Finding the pressure that gives ZnSe (wurtzite) the lattice parameter a we want

This example shows how to search for the pressure that brings the lattice parameter a of ZnSe (wurtzite) to 3.9339 Å, within 0.0040 Å. Each run is a PBEsol calculation in VASP 6.6.1. Only the following settings are available for the runs: 0, 1, 2, 3 and 4 GPa.

Our first calculation is at 0 GPa. The result is 3.9795 Å. With the value currently too high, we can use the fact that pressure usually shortens the lattice parameters. This points us to 1 GPa, which gives 3.9597 Å. A straight line through the last two runs reaches the target at about 2.3 GPa. The nearest setting available is 2 GPa, which gives 3.9407 Å. We are getting closer, but not yet there. Going further, to 3 GPa, gives 3.9226 Å. No setting meets the tolerance. The target of 3.9339 Å falls between the results for 2 GPa and 3 GPa, which are next to each other in the list of settings. Of these, 2 GPa comes closest, giving 3.9407 Å. Drawing a straight line between the two results suggests the target would be reached at roughly 2.4 GPa.